Target: a formation energy of −2.72 eV/atom, within 0.10 eV/atom, among 14 crystals of four elements. Candidates are calculated sequentially with r2SCAN in VASP 6.6.1.

For all candidates, the mean atomic mass is available in advance:

```
candidate           mean atomic mass (u)
BaHfAs2O8 (P-3m1)                     49
ScGeBiTe4 (I-4m2)                    120
LaAlAu2O4 (C2/m)                      78
Cs6IClO2 (P-6m2)                      99
ScV2GaO8 (P-1)                        29
BaLaAuSi3 (Amm2)                      93
Al3Ga2In5As10 (Pm)                    77
MgHgTeSe (R3m)                       108
Tl2CdSe2O6 (R-3m)                     70
LaSc2AlO6 (P-3m1)                     35
CuHgSeS (P3m1)                        94
AlInAsN (P3m1)                        58
GaInAg2Se4 (I-4)                      90
ScInCdO4 (R3m)                        48
```

In earlier results for crystals of four elements, crystals whose mean atomic mass is higher mostly have a formation energy that is higher as well. This trend steers the search.

For the first candidate, CuHgSeS, the result is −0.16 eV/atom.

Since the value is too high, ScV2GaO8 is tried next because of its lower mean atomic mass of 29 u. Its result is −2.72 eV/atom.

That matches the target within the tolerance, and the search stops.